This section traces a search for the share of Br replaced by Cl at which the density of Cs2CdPbBr6 (P4/mmm) equals 4.514 g/cm³, within 0.030 g/cm³, based on PBEsol calculations performed in VASP. Calculations are available only at the following settings: 0, 16.7, 50, 83.3 and 100 %.

A first calculation at 100 % gives a value of 4.147 g/cm³. Starting from an end setting, the search obtained a value below the target, so only settings on the opposite side remain under consideration. Of these, 50 % is taken next and gives 4.516 g/cm³. The value falls within the tolerance, and the search stops here, having used two runs. Between the calculated points, exactly 4.514 g/cm³ corresponds to roughly 50.3 %.